### On the biaxial strain in the (11-20) plane required for a given volume per atom of SiGe5 (P3m1)

This problem asks for the biaxial strain in the (11-20) plane that brings the volume per atom of SiGe5 (P3m1) to 24.0 Å³, within 0.1 Å³. Each run is a rev-vdW-DF2 calculation in CP2K 2026.2. The settings for which runs can be made are limited to 0, +0.75, +1.5 and +2.25 %. Values between or beyond these cannot be calculated.

A first run is made at 0 %. It gives 23.5 Å³.

With the value too low, the choice of the next setting follows from physics: stretching a crystal usually gives it more volume. The run at +1.5 % gives 24.0 Å³. This result is acceptable within the tolerance, which ends the search.